Which of 14 crystals of space group Pm-3n has a lattice parameter a of 4.918 Å, within 0.020 Å? The lattice parameter a is calculated with PET-MAD-S 1.6 in UPET, one candidate at a time.

Known mean atomic mass of the candidates:

| candidate | mean atomic mass (u) |
|---|---|
| V3Sb | 68.65 |
| Nb3Pb | 121.48 |
| RhMo3 | 97.69 |
| Nb3Sb | 100.12 |
| Zr3Sn | 98.10 |
| V | 50.94 |
| Nb3Sn | 99.36 |
| V3Pt | 86.98 |
| AlMo3 | 78.71 |
| Nb3Au | 118.92 |
| GaMo3 | 89.39 |
| Ti3Ir | 83.96 |
| W | 183.84 |
| V3Si | 45.23 |

In earlier results for crystals of space group Pm-3n, mean atomic mass and lattice parameter a mostly rise together. A candidate with a higher mean atomic mass is therefore expected to have a larger lattice parameter a. Starting with Nb3Sn gives 5.316 Å. Since the value is too high, V is tried next for its lower mean atomic mass of 50.94 u. It gives 4.768 Å. A linear estimate from the last two results gives a mean atomic mass of about 64.19 u. The closest remaining candidate is V3Sb, with 68.65 u. It gives 4.905 Å. This crystal meets the target of 4.918 Å, and the search ends after three runs.